The question now is at which biaxial strain in the (0001) plane the minimum direct gap of NaLiTaNbO6 (R3) reaches 3.206 eV, to within 0.010 eV. I answer it with PBE calculations in Quantum ESPRESSO 7.5. For this question I work with the settings 0, +1.2, +2.4 and +3.6 % only, because those are the ones at which a run can be done.

I begin at +3.6 %, which gives 3.054 eV. Since the first run sat at the edge of the range and fell short, I can only move in one direction. I take +2.4 % and obtain 3.132 eV. The linear estimate from the last two runs is about +1.3 %. The nearest setting I can use is +1.2 %, and there I obtain 3.204 eV. That meets the target 3.206 eV within the tolerance, and I stop.